Tuning HgS (P3_221) to a set volume per atom through the biaxial strain in the (11-20) plane

The volume per atom of HgS (P3_221) depends on the biaxial strain in the (11-20) plane. Which biaxial strain in the (11-20) plane gives 24.7 Å³, within 0.1 Å³? rev-vdW-DF2 calculations in VASP are used to find out. Runs are available only at -1.5, -0.75, 0, +0.75 and +1.5 %.

The first run is at 0 %. It gives 24.1 Å³. Current value: too low. It is known that stretching a crystal usually gives it more volume. That points to +0.75 %, which gives 24.4 Å³.

By a straight line through the last two results, the target lies near +1.50 %. So the next run is at +1.5 %. It gives 24.7 Å³. This meets the target of 24.7 Å³. No further runs.